Target density among crystals of space group P-4m2 that contain oxygen

The search covers 9 crystals of space group P-4m2 that contain oxygen, with a target density of 6.3 g/cm³ and a tolerance of 0.2 g/cm³. The density of one candidate at a time is calculated with MACE-MPA-0 in MACE 0.3.16. The mean atomic mass of each candidate is already known and is listed below.

```
candidate,mean atomic mass (u)
Li4Zr2SiGeO10,26
Zr2HfSnO8,51
Zr2HfGeO8,47
Al2CO,20
Zr2HfSiO8,43
NaCuH2O2,20
ZrHfTa2O8,63
Si3GeO8,24
ZrSnO4,46
```

As a guide, earlier data on crystals of space group P-4m2 that contain oxygen show that the density is mostly higher for those whose mean atomic mass is higher.

1. The calculation for Li4Zr2SiGeO10, chosen first, gives a density of 3.7 g/cm³.
2. Too low. Moving to a higher mean atomic mass, the next candidate is ZrSnO4 (46 u), with a result of 6.4 g/cm³.

The result agrees with the target of 6.3 g/cm³ within the tolerance. The search ends with this crystal.